## A crystal with a set effective hole mass among crystals that contain scandium

Goal: among 9 crystals that contain scandium, one with an effective hole mass of 0.45 mₑ, within 0.03 mₑ. Candidates run one by one with rev-vdW-DF2 in CP2K 2026.2. Structures were relaxed beforehand with PBE. From earlier calculations, the candidates have the following band gaps.

```
candidate     structure  band gap (eV)
ScBN2              P3m1           2.03
Sc3AlGa2B2N8         C2           2.40
Sc4InN5            Immm           0.59
Y4Sc2AlInN8          P1           0.96
Sc2Si2O7           C2/m           4.28
ScBN2            Pna2_1           1.78
Sc3Al4InN8         R-3m           1.41
ScAl2InN4          R-3m           1.47
YSc3Al4N8          R-3m           0.71
```

The choice is guided by earlier results for crystals that contain scandium: where the band gap is larger, the effective hole mass is mostly larger.

First candidate: Sc3Al4InN8, effective hole mass 0.49 mₑ. This is too high, so a crystal with a smaller band gap is taken next: Y4Sc2AlInN8, whose band gap is 0.96 eV. It gives 0.75 mₑ. The result for Y4Sc2AlInN8 goes the wrong way. Band gap does not decide everything. Search goes on. To bring the result down, Sc4InN5 was tried, having a smaller band gap of 0.59 eV. It gives 0.46 mₑ. This is the crystal sought, found after three runs.